The question is at which biaxial strain in the (001) plane the density of Ga2InB2P5 (I-4m2) reaches 4.22 g/cm³, within 0.01 g/cm³. We answer it with PBEsol calculations in Quantum ESPRESSO. Keep in mind that the calculations are available at -1, -0.5, 0, +0.5 and +1 % and at no other settings.

At 0 %, the result is 4.16 g/cm³. The current value is too low, and stretching a crystal usually lowers its density. This points to -0.5 % as the next setting. The run gives 4.19 g/cm³. The last two runs suggest, by a straight line, a setting of about -1.00 %. At -1 %, the closest available, the result is 4.22 g/cm³. This falls inside the tolerance, so no further runs are needed. In total the search took three runs.